We want the biaxial strain in the (001) plane at which the in-plane stress of NiCu2Sn (Cmcm) comes to -1.485 GPa, give or take 0.200 GPa. Calculations with PET-OMat-S in UPET 0.3.1 should tell us. Keep in mind that the calculations can only be done at -1, -0.5, +0.5 and +1 %.

We start at -0.5 % and get -0.882 GPa. So far the result is too high. We know that more stretching needs more tensile stress, so that points to -1 % as the next setting. It gives -1.861 GPa. Neither -1 % nor -0.5 % gets within the tolerance, although the target of -1.485 GPa lies between their results. The closer of the two is -1 % (-1.861 GPa). Drawing a straight line between them, the target would be reached at roughly -0.81 %.